Using GPAW 26.7.0 with PBE, we search for the share of S replaced by Te at which the lattice parameter c of SiS2 (I-42d) equals 9.499 Å, allowing 0.060 Å. Runs can be performed at 0, 25, 50, 75 and 100 %, but not at any intermediate setting.

We start at 75 %, which gives 9.689 Å. Too high so far. To see which way to move, we add a run at 25 %, giving 9.046 Å. By a linear estimate the target lies near 60 %. The nearest setting we can use is 50 %, which gives 9.482 Å. The result falls within the tolerance, and no further runs are needed.